We seek, among 11 films that contain calcium, one whose electron affinity is 2.6 eV within 0.1 eV, calculating the electron affinity of one candidate at a time with LDA in VASP.

Values of band gap from earlier calculations are as follows.

| candidate | crystal structure | film | band gap (eV) |
|---|---|---|---|
| CaMoO4(001) | I4_1/a | 13.8 Å | 3.3 |
| CaMoS2Cl(100) | I-4m2 | 7.6 Å | 0.2 |
| SrCa2S3(001) | – | 9 Å, Ca at the surface | 2.3 |
| CaO(110) | rock salt | 13.3 Å | 2.4 |
| CaBe2As2(11-20) | P-3m1 | 11.4 Å | 1.0 |
| CaTe(110) | rock salt | 6.7 Å | 0.8 |
| Sr2CaF6(11-20) | P-3m1 | 3.9 Å | 6.0 |
| BaCa2Sb2(11-20) | P-3m1 | 5.1 Å | 1.3 |
| CaZrO3(11-20) | P3m1 | 7.1 Å | 3.5 |
| CaZn2Sb2(11-20) | P-3m1 | 6.6 Å | 0.3 |
| Sr3Ca2O5(010) | C2/m | 5.2 Å | 1.3 |

Among films that contain calcium, a larger band gap has mostly gone with a smaller electron affinity in earlier results. The choice of candidate follows this trend. First, CaO(110). Result: 1.6 eV. Too low, so a crystal with a smaller band gap is next: CaBe2As2(11-20), with band gap 1.0 eV. It gives 3.2 eV. Above the target, so the choice moves to a larger band gap. BaCa2Sb2(11-20) (1.3 eV) gives 2.6 eV. The result matches the target 2.6 eV, so this is the crystal looked for. The search stops after three runs.